## Tuning the minimum direct gap of YGaN2 (P-4m2) by pressure

Runs with rSCAN in GPAW 26.7.0 are used to pin down the pressure at which the minimum direct gap of YGaN2 (P-4m2) equals 2.328 eV, to within 0.010 eV. For reference, the available settings are 0, 2.5, 5 and 7.5 GPa, and no others.

Starting at 0 GPa, the result is 2.168 eV. Value too low on the first run, at the limit of the range. With only one side left to try, 2.5 GPa is the obvious next step. It returns 2.251 eV. The last two runs, joined by a straight line, point to roughly 4.8 GPa. Running at 5 GPa, the nearest available, gives 2.330 eV. That is near enough to 2.328 eV. Search finished after three runs.

Table of runs below, listed in the order they were carried out.

\begin{tabular}{lr}
\hline
pressure (GPa) & minimum direct gap (eV) \\
\hline
0 & 2.168 \\
2.5 & 2.251 \\
5 & 2.330 \\
\hline
\end{tabular}